The search covers 15 crystals of space group P6_3/mmc that contain oxygen. Target: a density of 2.7 g/cm³, tolerance 0.1 g/cm³. Each candidate is calculated separately with rigid-ion Morse in LAMMPS.

For guidance, the already known mean atomic mass of the candidates is tabulated below.

| candidate | mean atomic mass (u) |
|---|---|
| Mg2ZnO3 | 27.0 |
| TiO2 | 26.6 |
| SrZrO3 | 45.4 |
| ScZn4AlO7 | 34.3 |
| AlCuO2 | 30.6 |
| BaZrO3 | 55.3 |
| SrTiO3 | 36.7 |
| BaO | 76.7 |
| Mg4ScAlO7 | 21.6 |
| LiScO2 | 21.0 |
| LiAlO2 | 16.5 |
| MgO | 20.2 |
| SnO2 | 50.2 |
| Sc2Zn2O5 | 33.4 |
| SrO | 51.8 |

Within crystals of space group P6_3/mmc that contain oxygen, earlier results link a higher mean atomic mass to a higher density in most cases. The selection relies on this.

The first candidate is ScZn4AlO7, with a density of 5.1 g/cm³. The result is above the target, so the next candidate has a lower mean atomic mass: LiAlO2, at 16.5 u. It gives 2.8 g/cm³. This crystal satisfies the requirement, so no further candidates are checked. Total: two runs.